# Tuning the mean nearest-neighbour distance of Sr3Ti2SnO9 (P4/mmm) by biaxial strain in the (001) plane

At which biaxial strain in the (001) plane does Sr3Ti2SnO9 (P4/mmm) have a mean nearest-neighbour distance of 2.135 Å, within 0.001 Å? This is determined with rigid-ion Morse calculations in LAMMPS. Calculations can be set up at 0, +1.5, +3 and +4.5 % and at no other settings.

The search begins at 0 %, with a result of 2.129 Å. The value is too low. Since stretching a crystal usually moves its atoms apart, the next run uses +1.5 %, which gives 2.136 Å. That meets the target within the tolerance. The search stops here after two runs. Exactly 2.135 Å corresponds to roughly +1.29 %, by interpolation between the runs.